The aim was to identify, among 11 crystals that contain sulfur, a crystal whose longitudinal speed of sound equals 4.18 km/s to within 0.08 km/s. Calculations at the PET-OMAD-S level were run with UPET 0.3.1 for one candidate at a time. From earlier calculations, the following values of volume per atom are available for the candidates.

| candidate | structure | volume per atom (Å³) |
|---|---|---|
| Zn2TeS | R3m | 23.5 |
| Al2CdS4 | I-4 | 22.1 |
| CdPb5S6 | C2/m | 24.7 |
| MgBeS4 | P2_1/c | 16.0 |
| Zn2CdS3 | I-4m2 | 20.9 |
| Zn8Te4Se3S | I-4m2 | 24.7 |
| AlAgS2 | I-42d | 20.7 |
| Zn3BeS4 | P-43m | 17.8 |
| CaPb3S4 | Pm-3m | 25.0 |
| Pd4Se5S3 | R3 | 18.4 |
| HfCu4S4 | I-42m | 17.6 |

In earlier results for crystals that contain sulfur, candidates with a larger volume per atom mostly showed a lower longitudinal speed of sound. The search is directed accordingly.

The search was started with HfCu4S4. Its longitudinal speed of sound was found to be 4.74 km/s.

A result above the target was obtained, so AlAgS2 was selected, having a larger volume per atom of 20.7 Å³. The calculation gave 4.91 km/s.

Contrary to the rule of thumb, the result for AlAgS2 departed from the target. The volume per atom alone is thus insufficient as a guide, and the search was continued. Since the last result was too high, a candidate with a larger volume per atom was taken. For Zn2TeS (23.5 Å³), 4.23 km/s was obtained.

This crystal meets the tolerance and is recorded as the result of the search, which required three runs.